Which of 11 crystals of space group P-3m1 has a density of 8.2 g/cm³, within 0.2 g/cm³? We calculate the density with PBE in Quantum ESPRESSO 7.5, one candidate at a time. Each candidate comes with a known mean atomic mass, shown in this table.

| candidate | mean atomic mass (u) |
|---|---|
| Sc2BN3 | 23.79 |
| Lu2SO2 | 82.80 |
| Co3B | 46.90 |
| InAuSn2 | 137.30 |
| Mg2SiO4 | 20.10 |
| KTlBr2 | 100.82 |
| MgMn2F6 | 27.57 |
| Li2HfN2 | 44.08 |
| Cr5Te8 | 98.52 |
| CrWN2 | 65.96 |
| K3ScV2O8 | 28.01 |

Among crystals of space group P-3m1, earlier results show the density mostly rising with the mean atomic mass: a higher mean atomic mass usually means a higher density. This guides the search. We start with Mg2SiO4. Its density is 3.1 g/cm³. That is too low, so the next candidate should have a higher mean atomic mass: Lu2SO2, with 82.80 u. It gives 9.1 g/cm³. A straight line through the last two results puts the target at a mean atomic mass of about 73.39 u. Of the remaining candidates, CrWN2 (65.96 u) comes nearest, and it gives 11.8 g/cm³. Unexpectedly, CrWN2 lands further from the target than before. The mean atomic mass alone does not decide the result. We keep searching. Since we are above the target, we move to a lower mean atomic mass and try Sc2BN3, with a mean atomic mass of 23.79 u. This gives 4.2 g/cm³. The last two results, joined by a straight line, point to a mean atomic mass of about 45.98 u. Among those left, Co3B is closest at 46.90 u. It gives 8.1 g/cm³. This is within the tolerance, so this crystal is the one we were looking for.